This experiment searches 12 films that contain silicon for a work function of 4.69 eV, with a tolerance of 0.06 eV. The work function of each candidate is obtained separately with PBEsol in the unnamed code.

For each candidate, the mean nearest-neighbour distance is already available from previous calculations, as follows.

| candidate | crystal structure | film | mean nearest-neighbour distance (Å) |
|---|---|---|---|
| Pd2SiGe(010) | Pmc2_1 | 6.2 Å | 2.43 |
| MoSiGe(001) | – | 8 Å, Ge at the surface | 2.60 |
| LaCoSi(100) | P4/nmm | 6.0 Å | 2.45 |
| YRu2Si2(100) | I4/mmm | 4.1 Å | 2.46 |
| SrSi2(001) | P4_332 | 4.9 Å | 2.60 |
| Mg2SiSnN4(100) | I-4 | 7.1 Å | 1.85 |
| NiSi(110) | Pnma | 4.2 Å | 2.26 |
| LaSi2(100) | I4_1/amd | 8.5 Å | 2.58 |
| MoSi2(110) | I4/mmm | 9.0 Å | 2.54 |
| Ni2Pd4Si3(010) | Amm2 | 5.3 Å | 2.32 |
| VMo4Si2Ge(101) | I4/mcm | 4.3 Å | 2.47 |
| Co2NiSi6(11-20) | P-3m1 | 5.7 Å | 2.28 |

Earlier results for films that contain silicon show that those with a larger mean nearest-neighbour distance mostly have a smaller work function. This guides the choice of candidates. Candidate 1: Co2NiSi6(11-20). Result: 4.91 eV. Above target. Next: Ni2Pd4Si3(010), larger mean nearest-neighbour distance (2.32 Å). Result: 4.80 eV. This is too high, so a crystal with a larger mean nearest-neighbour distance is taken next: Pd2SiGe(010), with 2.43 Å. It gives 4.36 eV. Search concluded without a match. On the results so far and the selection rule, the sought crystal should have a mean nearest-neighbour distance between 2.32 Å and 2.43 Å, yet none of the remaining candidates falls within that interval. The closest value obtained was that of Ni2Pd4Si3(010), at 4.80 eV.